The aim here is to find the biaxial strain in the (0001) plane for which CrMoN2 (P3m1) has a density of 8.420 g/cm³, to within 0.009 g/cm³. Calculations were carried out with VASP 6.6.1 at the PBEsol level. Runs are available at -1.5, -1, -0.5 and 0 % and at no other settings.

We began at 0 %, which yields 8.229 g/cm³. The value obtained so far is too low. Since stretching a crystal usually lowers its density, the next run was made at −0.5 %, which gives 8.291 g/cm³. A straight line through the last two runs reaches the target at about −1.54 %. The nearest available setting is −1.5 %, which gives 8.417 g/cm³. This meets the target within the tolerance, and the search is therefore complete.